Target: an estimated Vickers hardness of 8.00 GPa ± 0.20 GPa, among 8 crystals of space group R3m. Each estimated Vickers hardness is calculated individually with PET-OMat-S in UPET. The table lists the bulk modulus of each candidate, taken from earlier calculations.

<table>
<tr><th>candidate</th><th>bulk modulus (GPa)</th></tr>
<tr><td>Ga6InSb4As3</td><td>46.5</td></tr>
<tr><td>Ga7As5P2</td><td>63.5</td></tr>
<tr><td>AlIn6Sb4P3</td><td>44.3</td></tr>
<tr><td>In4As3P</td><td>50.2</td></tr>
<tr><td>Ga5AsN4</td><td>123.8</td></tr>
<tr><td>Al7As5P2</td><td>71.2</td></tr>
<tr><td>SiGe3C</td><td>81.3</td></tr>
<tr><td>In7As5P2</td><td>50.7</td></tr>
</table>

The choice of candidate follows a trend seen in earlier results for crystals of space group R3m: a higher bulk modulus mostly comes with a higher estimated Vickers hardness.

The first candidate is AlIn6Sb4P3, with an estimated Vickers hardness of 3.33 GPa.

Too low. The next candidate, SiGe3C, has a higher bulk modulus of 81.3 GPa and gives 7.91 GPa.

This is the crystal the search was looking for.